### Searching crystals that contain tantalum for a wanted mean nearest-neighbour distance

Which crystal should we pick? The candidates are 17 crystals that contain tantalum. The goal is a mean nearest-neighbour distance of 2.2932 Å, within 0.0300 Å. We compute the mean nearest-neighbour distance of each candidate separately, with SevenNet-0 in SevenNet. We already know the mean atomic mass for every candidate. Here it is:

| candidate | structure | mean atomic mass (u) |
|---|---|---|
| Hf6TaC7 | R-3m | 95.4 |
| TaWMo | Cmmm | 153.6 |
| SrCaTa2O6 | I-42m | 58.6 |
| TiTaCo9Mo | P4mm | 71.3 |
| ScTa2AlO8 | Imm2 | 46.8 |
| Ca2TaBiO6 | P4/mmm | 56.6 |
| LaTaO4 | C2/m | 64.0 |
| Ta6AuSb | Pm-3 | 175.6 |
| SrCaTaGaO6 | I-4 | 47.4 |
| TaC | WC type | 96.5 |
| Ta2NbP3 | Amm2 | 91.3 |
| TaSbSe5 | Cmcm | 99.7 |
| Ti4TaCN4 | Imm2 | 44.0 |
| Ta2NbN3 | P-62m | 82.8 |
| TaNbN2 | Pc | 75.5 |
| TaSbO5 | I4mm | 54.7 |
| TaGaO4 | Pmc2_1 | 52.4 |

Among crystals that contain tantalum, a higher mean atomic mass mostly goes with a larger mean nearest-neighbour distance. This guides our choice. First up: Ta6AuSb. We get a mean nearest-neighbour distance of 2.7188 Å. Above the target, so the next candidate should have a lower mean atomic mass. TaSbSe5, at 99.7 u, gives 2.5336 Å. Too high, so the next pick has a lower mean atomic mass. That is LaTaO4, at 64.0 u, and it comes out at 2.0147 Å. A linear estimate from the last two results points to a mean atomic mass near 83.2 u. The closest remaining candidate is Ta2NbN3, with 82.8 u. Its result is 2.1246 Å. From a straight line through the last two results, we expect the target near a mean atomic mass of 111.6 u. Among those left, TaC is nearest, with 96.5 u. There we get 2.2764 Å. This crystal is the one we were looking for.